# Looking for the biaxial strain in the (11-20) plane that gives Al3P2N (P3m1) the wanted density

Goal for Al3P2N (P3m1): find the biaxial strain in the (11-20) plane at which its density reaches 2.58 g/cm³, within 0.01 g/cm³. We calculate this with PBEsol in VASP 6.6.1. The available settings are limited to -1.6, -0.8, 0, +0.8 and +1.6 %, and the answer must be sought among these.

We started at -1.6 % and got 2.63 g/cm³. The value so far is too high. Since stretching a crystal usually lowers its density, the next run uses 0 %, which gives 2.58 g/cm³. That is within the tolerance, so the search stops here after two runs.